## Which biaxial strain in the (001) plane gives Rb2S (antifluorite) the wanted mean nearest-neighbour distance

For Rb2S (antifluorite), the biaxial strain in the (001) plane is varied until the mean nearest-neighbour distance comes within 0.002 Å of 3.344 Å. All runs use PBEsol in GPAW. No setting other than -1.6, -0.8, 0, +0.8 and +1.6 % is open for a run.

Starting at −0.8 % gives a value of 3.308 Å. The last result was too low. The choice of the next setting follows from the fact that stretching a crystal usually moves its atoms apart. That setting is 0 %. It yields 3.319 Å. The next setting comes from a straight line through the last two runs, which gives about +1.82 %. The nearest available choice is +1.6 %. The run there gives 3.343 Å. The result meets the target within the tolerance. No further runs are needed.

Runs, in the order performed:

| strain (%) | mean nearest-neighbour distance (Å) |
|---|---|
| −0.8 | 3.308 |
| 0 | 3.319 |
| 1.6 | 3.343 |